**Adjustment of the density of WSe2 (P6_3/mmc) by share of Se replaced by Te**

At which share of Se replaced by Te does the density of WSe2 (P6_3/mmc) come to 9.348 g/cm³, to within 0.010 g/cm³? Calculations with r2SCAN+rVV10 in the unnamed code are used to answer this. Calculations are available only at the following settings: 0, 12.5, 62.5, 75 and 100 %.

The first run, at 12.5 %, gives 9.188 g/cm³.

The result lies below the target. To establish the direction of the trend, a second run is performed at 75 %, with the result 9.368 g/cm³.

Linear estimation from the two latest results suggests a setting of about 68 %. The nearest one available, 62.5 %, returns 9.319 g/cm³.

Although the target of 9.348 g/cm³ lies between the results for 62.5 % and 75 %, two adjacent settings, neither result is within the tolerance, and no further setting remains. Of the two, 75 % is closer, with 9.368 g/cm³. A linear estimate places the target at about 70 %.